The question is which of 8 crystals of space group P3m1 has a longitudinal speed of sound of 4.08 km/s, within 0.10 km/s. To answer it, the longitudinal speed of sound is calculated with PET-MAD-S 1.6 in UPET, one candidate after the other. Already available for all candidates is the mean atomic mass, shown in the table.

| candidate | mean atomic mass (u) |
|---|---|
| VWSi2C4 | 42.37 |
| Si11Sn | 35.64 |
| Nb3Al2WC2 | 67.57 |
| Cd3Hg3Te4Se2 | 133.95 |
| VGe2B | 51.75 |
| In2SbP | 95.59 |
| TaNbN2 | 75.47 |
| Ga2AsP | 61.34 |

Earlier results indicate that, for crystals of space group P3m1, the longitudinal speed of sound is mostly lower where the mean atomic mass is higher. The choice of candidates follows this pattern. First in line is Nb3Al2WC2, with a calculated value of 6.71 km/s. Since the value is too high, we turn to Cd3Hg3Te4Se2, with a higher mean atomic mass of 133.95 u. The result is 2.94 km/s. The result lies below the target. The next candidate therefore has a lower mean atomic mass: In2SbP, at 95.59 u, which gives 3.96 km/s. Too low. A lower mean atomic mass should help, so TaNbN2 (75.47 u) comes next and yields 5.78 km/s. No match was found. The expected mean atomic mass lies between 75.47 u and 95.59 u, based on the results collected and on the rule that steered the search. None of the candidates not yet tried falls inside this interval. The one that came closest was In2SbP, with 3.96 km/s.